For SiGe (zinc blende) I wanted the thickness of a hydrogen-capped film with (110) faces at which the ionisation energy reaches 5.229 eV, within 0.020 eV. I searched for it with PBE0@PBE calculations in GPAW 26.7.0. All structures come from an earlier relaxation with PBE, and I used them as they were. The available settings are 4, 7.9, 11.9 and 15.8 Å. No runs are possible between or beyond these values.

My first run was at 15.8 Å. It gave 5.171 eV. My first run used a setting at one end of the available range, and its value was already too low. That left only the settings on one side, so I ran 11.9 Å next, which gave 5.216 eV. Since this lies within the tolerance, no further runs were needed. The search took two runs in total.